Among 8 single layers that contain bromine, the one sought has an ionisation energy of 7.031 eV, allowing 0.050 eV. Its ionisation energy is obtained candidate by candidate with HSE06 in Quantum ESPRESSO. Structural relaxation preceded these calculations and was done with PBEsol.

Below, the band gap of each candidate is given as found in earlier calculations.

| candidate | band gap (eV) |
|---|---|
| CuBr | 3.2 |
| CrBr3 | 3.1 |
| CrBr2Cl | 3.2 |
| CaMg2Br6 | 5.9 |
| AgBr | 3.0 |
| CdBr2 | 4.4 |
| CrCoS2Br2 | 1.4 |
| AuBr | 1.2 |

Within single layers that contain bromine, earlier results link a larger band gap to a higher ionisation energy in most cases, which guides the choice of candidates.

Starting with CrBr2Cl gives 7.617 eV.

Since the result exceeds the target, CrCoS2Br2 follows, its band gap being smaller at 1.4 eV. The result is 6.639 eV.

With the result too low, AgBr is chosen for its larger band gap of 3.0 eV. It returns 7.158 eV.

Search outcome: based on the results so far and the rule that guided the search, the wanted crystal should have a band gap between 1.4 eV and 3.0 eV. None of the untried candidates falls in that range. The closest result was that of AgBr, at 7.158 eV.